A search over biaxial strain in the (110) plane for a target strain normal to the plane of Zr3HfO8 (I-42m)

Using PET-OMat-S in UPET, we look for the biaxial strain in the (110) plane at which the strain normal to the plane of Zr3HfO8 (I-42m) comes to -0.562 %, with a tolerance of 0.100 %. We can only run the calculations at -1.5, -0.75, +0.75 and +1.5 %.

We start at +1.5 % and obtain -1.177 %. The current value is too low, and a crystal that is stretched in a plane usually gets thinner across it. The next setting is therefore -0.75 %. It returns 0.579 %. We fit a straight line to the last two runs and find the target at roughly +0.71 %. Running at +0.75 %, the nearest available setting, gives -0.572 %. Since the value is within the tolerance, the search ends.